Using Quantum ESPRESSO 7.5 at the LDA level, we searched for the biaxial strain in the (0001) plane giving TiSiC2 (P3m1) a volume per atom of 11.16 Å³, within 0.02 Å³. Only -1, 0, +1 and +2 % can be used as settings for the runs.

Starting at 0 %, we obtain 11.31 Å³. Stretching a crystal usually gives it more volume, as is well established. With the value too high, the search moves to -1 % and obtains 11.15 Å³. Close enough to 11.16 Å³, so the search is complete.